Our question concerns CoSi2 (fluorite): which biaxial strain in the (111) plane yields a density of 5.24 g/cm³ within 0.01 g/cm³? We proceed by running PBEsol calculations in Quantum ESPRESSO 7.5. Since calculations could be done at -2.25, -1.5, -0.75 and 0 % only, the question must be answered among these values.

Starting at -0.75 %, we find 5.15 g/cm³. The value so far is too low. Since stretching a crystal usually lowers its density, the next setting to try is -2.25 %, which gives 5.24 g/cm³. This is within the tolerance, so the search ends here.